The question here is the biaxial strain in the (0001) plane at which the elastic constant C33 of MgZnO2 (P3m1) comes to 185.81 GPa, within 4.00 GPa. It is answered by calculations with PBEsol in Quantum ESPRESSO 7.5. Calculations can be done at -1.5, -0.75, 0, +0.75 and +1.5 % and at no other setting.

The search begins at +1.5 %, with a result of 133.18 GPa.
A value that is too low at the outermost setting leaves a single direction open. The search therefore continues with +0.75 % and obtains 152.48 GPa.
A straight line through the last two runs reaches the target at about −0.55 %. The nearest setting available is −0.75 %, which gives 187.47 GPa.
With this value the target of 185.81 GPa is met, and no further run is needed.